## Search over pressure for a target band gap in Na2Li2SeO (R3m)

The aim here is to find the pressure at which Na2Li2SeO (R3m) has a band gap of 1.83 eV, within 0.03 eV. The band gap was calculated with PBE in Quantum ESPRESSO. The geometries entering these calculations come from a prior relaxation with PBEsol. The setting can take only the values 0, 3, 6 and 12 GPa, and no other values were available for the calculations.

A first run at 0 GPa gives 1.70 eV. Because the first run was made at an extreme setting and its value came out too low, the search can move in one direction only. With 3 GPa, the result is 1.85 eV. This value is close enough to the target of 1.83 eV, and no further runs are needed.